**Searching crystals of space group I4mm that contain tellurium for a target lattice parameter a**

Which of 12 crystals of space group I4mm that contain tellurium has a lattice parameter a of 3.7951 Å, within 0.0200 Å? The lattice parameter a is calculated for one candidate at a time. The calculations use PET-OMat-S in UPET. The table lists the mean atomic mass of each candidate. These values are already known.

| candidate | mean atomic mass (u) |
|---|---|
| Ge4SnTe3Se2 | 95.00 |
| Ge4PbTe3Se2 | 103.85 |
| Sn5Te2SeS2 | 99.18 |
| Ni6SbTe2 | 81.01 |
| CuGe4Te2Se3 | 84.62 |
| CdGe4Te3Se2 | 94.37 |
| MgPb2Te2Se | 128.81 |
| CdPb2Te2Se | 143.50 |
| Sn2Pb3Te3Se2 | 139.98 |
| HgPb2Te2Se | 158.19 |
| MnGe4Te3Se2 | 88.62 |
| Cd4SnTe2S3 | 91.97 |

Earlier results for crystals of space group I4mm that contain tellurium show a trend. Those with a higher mean atomic mass mostly have a larger lattice parameter a. This guides the choice. First comes Ge4SnTe3Se2. Its result is 4.2374 Å. This lies above the target. A lower mean atomic mass should help. Ni6SbTe2 is taken next, with a mean atomic mass of 81.01 u. The result is 3.8002 Å. This is the crystal we were looking for.